**Finding a target bulk modulus among crystals of four elements**

Calculations in Quantum ESPRESSO with LDA give the bulk modulus of one candidate at a time. The search covers 9 crystals of four elements. The target is 216.5 GPa, within 6.0 GPa.

We start from earlier calculations. They give the following formation energy for the candidates.

```
candidate	formation energy (eV/atom)
Zn3Hg2Te4Se (Imm2)	-0.28
AlGaPN (P3m1)	-0.70
YSc2AlN4 (R3m)	-1.97
YScAl2N4 (P2/m)	-1.73
Y2Al3GaN6 (P3m1)	-1.34
Mg2SiGeO6 (R3)	-2.83
Zn4TeSe2S (Amm2)	-0.61
ScAlGa2N4 (Cmmm)	-1.12
YScIn2N4 (P2/m)	-1.09
```

We can use a trend here. Earlier results for crystals of four elements show that the bulk modulus is mostly lower where the formation energy is higher. This points to the next candidate.

The first candidate is YScAl2N4. Its bulk modulus comes out at 224.9 GPa.

Above target, so the search turns to a higher formation energy. Y2Al3GaN6 has −1.34 eV/atom and gives 219.8 GPa.

That is close enough to 216.5 GPa. The search ends after two runs.